Among 10 crystals of space group I-4m2, the aim was to find one with a maximum zone-centre phonon frequency without LO shift of 258.68 cm⁻¹, within 30.00 cm⁻¹. Each candidate was calculated separately with SevenNet-l3i5 in SevenNet. The table below gives the mean atomic mass of every candidate, which was known before the search.

```
candidate	mean atomic mass (u)
Cd2HgSe2S	103
AlCuRu2	73
Al2InSb3	89
TiVO4	27
ScTaSi2O8	34
Co2PtIr	126
YTaSi2O8	38
YNbO4	41
LaNbSi2O8	35
LaTaSi2O8	42
```

Since earlier results for crystals of space group I-4m2 mostly paired a higher mean atomic mass with a lower maximum zone-centre phonon frequency without LO shift, this was used to decide which candidate to try.

The search began with YTaSi2O8. Its maximum zone-centre phonon frequency without LO shift came out as 1036.13 cm⁻¹.

Because the result was too high, the search turned to a higher mean atomic mass. Cd2HgSe2S, with a mean atomic mass of 103 u, gave 232.41 cm⁻¹.

This was the crystal that was being looked for, so the search ended.